Biaxial strain in the (001) plane required for a target density in NbAs (I4_1md)

The target is a density of 7.830 g/cm³ for NbAs (I4_1md), within 0.004 g/cm³, and the setting to be found is the biaxial strain in the (001) plane. All runs use CHGNet 0.3.0 in the chgnet package. Calculations can be run only at the following settings: -2.4, -1.2, 0, +1.2 and +2.4 %.

A first run at −1.2 % gives 7.807 g/cm³.

With the result too low, the choice of the next setting follows from the fact that stretching a crystal usually lowers its density. Running −2.4 % gives 7.831 g/cm³. The value falls within the tolerance of the target, which completes the search in two runs.